Which of 9 crystals that contain oxygen has a band gap of 3.62 eV, within 0.20 eV? The band gap is calculated with PBEsol+D3(BJ) in GPAW 26.7.0, one candidate at a time.

The candidates, with their known mean atomic mass:

\begin{tabular}{lrr}
\hline
candidate & structure & mean atomic mass (u) \\
\hline
AlHO2 & Pmmn & 15.0 \\
Al2O3 & R-3c & 20.4 \\
AlInO3 & R3c & 38.0 \\
SrO & rock salt & 51.8 \\
MgO & rock salt & 20.2 \\
KGaTeO & Pmm2 & 63.1 \\
GeO2 & P3\_121 & 34.9 \\
CaCdO2 & P4/mmm & 46.1 \\
BeO & rock salt & 12.5 \\
\hline
\end{tabular}

In earlier results for crystals that contain oxygen, the band gap is mostly smaller where the mean atomic mass is higher. Candidates are chosen accordingly.

KGaTeO comes first and gives 0.00 eV. Since the value is too low, the search moves to a lower mean atomic mass: AlInO3 (38.0 u), giving 2.52 eV. To bring the value up, GeO2 with a lower mean atomic mass (34.9 u) is calculated next: 3.20 eV. Too low, hence a lower mean atomic mass. Al2O3, at 20.4 u, gives 6.08 eV. Mean atomic mass of the wanted crystal, as inferred from the results and the search rule: between 20.4 u and 34.9 u. No untried candidate lies in this range, so the search stops here. The closest value, 3.20 eV, belongs to GeO2.